At which pressure does Zn3SnTe4 (P4/mmm) reach a lattice parameter a of 4.10 Å, within 0.01 Å? This is determined by calculations with r2SCAN in VASP 6.6.1. The data set contains runs at 0, 1, 2 and 4 GPa and at no other settings.

Run 1: 2 GPa, result 4.15 Å.

4 GPa is chosen next. The value so far is too high, and pressure usually shortens the lattice parameters. The run with 4 GPa gives 4.11 Å. That lies within the tolerance, so no further runs are made.